**Density of states near the Fermi level across elemental crystals and the search for a target value**

The question here is which of 9 elemental crystals has a density of states near the Fermi level of 0.455 states/eV per atom, within 0.007 states/eV per atom. The density of states near the Fermi level is calculated with r2SCAN+D3(BJ) in GPAW 26.7.0, one candidate at a time. We already have the mean nearest-neighbour distance of each candidate from earlier calculations. I have listed them here:

```
candidate  structure  mean nearest-neighbour distance (Å)
Li               fcc                               3.0537
Mg               hcp                               3.1388
Lu               hcp                               3.3727
Sb             Pm-3m                               3.0638
Ag               bcc                               2.8084
P               R-3m                               2.2969
Cu               fcc                               2.5190
Au               fcc                               2.9144
Br            I4/mmm                               2.8458
```

What helps here is that, for elemental crystals, earlier results show a larger mean nearest-neighbour distance mostly going with a higher density of states near the Fermi level. I picked candidates on that basis. Starting with Ag, the result was 0.273 states/eV per atom. That is too low, so the next candidate has a larger mean nearest-neighbour distance: Au, with 2.9144 Å. It gave 0.268 states/eV per atom. Here the rule of thumb failed: Au moved the result away from the target. Other things besides the mean nearest-neighbour distance play a part, and the search went on. Since the result is below the target, I moved to a larger mean nearest-neighbour distance and took Li (3.0537 Å), which gave 0.453 states/eV per atom. That matches the target of 0.455 states/eV per atom within the tolerance, so this is the crystal I was looking for. It took three runs to find it.